At which strain along [11-20] under uniaxial stress does the uniaxial stress of Hg2TeSe (P3m1) equal 0.7 GPa, within 0.1 GPa? The question is answered by PET-OMAD-S calculations in UPET 0.3.1. The admissible settings for a run are limited to -2.4, -1.2, +1.2 and +2.4 %.

The search begins at +1.2 %, where the result is 0.4 GPa.

At this stage the result was too low. It is known that more stretching needs more tensile stress. Accordingly, the search moved to +2.4 %, where the calculated value was 0.7 GPa. This satisfies the tolerance. In total the search comprised two runs.